Below, the biaxial strain in the (0001) plane is varied for GaCuO2 (P6_3/mmc) until its volume per atom lies within 0.03 Å³ of 11.30 Å³. The calculations were done in the unnamed plane-wave code with r2SCAN+D3(BJ). Calculations are available only at the following settings: 0, +1, +2 and +3 %.

The search begins with a run at 0 %. The result is 10.77 Å³. The value so far is too low. Since stretching a crystal usually gives it more volume, the next run moves to +1 %, which gives 10.94 Å³. From a linear estimate based on the last two runs, the target should lie at about +3.1 %. Running at +3 %, the closest available setting, gives 11.29 Å³. The result lies within the tolerance, and no further runs are needed.